At what biaxial strain in the (001) plane does NbMoSi2Ge2 (Pm) reach a density of 7.02 g/cm³, to within 0.02 g/cm³? To find out, we run PBE calculations in Quantum ESPRESSO at several settings. The set of settings that can be run is fixed to -1.5, -0.75, 0, +0.75 and +1.5 %.

At 0 %, the first calculation comes out at 6.86 g/cm³.

The result so far is too low. Since stretching a crystal usually lowers its density, the next run moves to -1.5 %, which gives 7.02 g/cm³. Since the value is within the tolerance, the workflow stops at this point.